## Search among crystals that contain scandium for a given formation energy

Candidates are 12 crystals that contain scandium. Want formation energy at -2.00 eV/atom, within 0.10 eV/atom. PBE in VASP, one at a time.

Known from earlier runs: the volume per atom of each candidate. See the table.

```
candidate       structure  volume per atom (Å³)
NaScHf2O6            Amm2                  13.8
Lu3ScCo2            Fd-3m                  20.0
La3ScO6                R3                  16.0
Sc2Al3In3N8          Cmm2                  13.5
HoSc2FeB4            C2/m                  13.8
Y2Sc4AlN7             R3m                  12.0
LiScMn2O4          P4/mmm                  10.6
Sc2MnMo2Ge3          Ibam                  16.2
ScAuGe       half-Heusler                  20.7
Sc2V3Sn          P6_3/mmc                  18.1
ScGeSbS4            I-4m2                  22.3
Sc2MnFeO6              R3                  10.9
```

Earlier results on crystals that contain scandium: volume per atom and formation energy mostly rise together. A larger volume per atom usually means a higher formation energy. This guides which candidate to try.

First candidate: Sc2V3Sn. Formation energy: -0.10 eV/atom. Too high. Next comes Y2Sc4AlN7, whose volume per atom is smaller at 12.0 Å³. Its result is -1.67 eV/atom. Linear estimate: volume per atom near 10.7 Å³. Nearest remaining candidate is LiScMn2O4, at 10.6 Å³. Got -2.01 eV/atom. That matches the target of -2.00 eV/atom. This is the crystal we looked for.